There are 9 crystals of three elements to choose from, and the goal is a band gap of 9.37 eV within 0.30 eV. Candidates are calculated in turn with Hartree–Fock in the unnamed code.

The following list gives the mean atomic mass of each candidate, known in advance.

```
candidate         structure  mean atomic mass (u)
BaSnO3     cubic perovskite                  60.8
KZnF3      cubic perovskite                  32.3
MgO2H2                P-3m1                  11.7
BaZrO3     cubic perovskite                  55.3
CsPbI3     cubic perovskite                 144.2
LaAlO3     cubic perovskite                  42.8
ZnAl2O4              spinel                  26.2
KMgF3      cubic perovskite                  24.1
RbZnF3     cubic perovskite                  41.6
```

The choice follows a trend seen in earlier results for crystals of three elements: those with a higher mean atomic mass mostly have a smaller band gap.

For BaZrO3, the first candidate, the result is 13.24 eV. The result is above the target, so I moved to a crystal with a higher mean atomic mass, namely BaSnO3 at 60.8 u. It gives 11.53 eV. To bring the value down, the next candidate has a higher mean atomic mass: CsPbI3 (144.2 u). The result is 6.34 eV. No hit this time. The computed values point to a mean atomic mass between 60.8 u and 144.2 u for the crystal we are after, and no remaining candidate sits in that range. BaSnO3 came closest with 11.53 eV.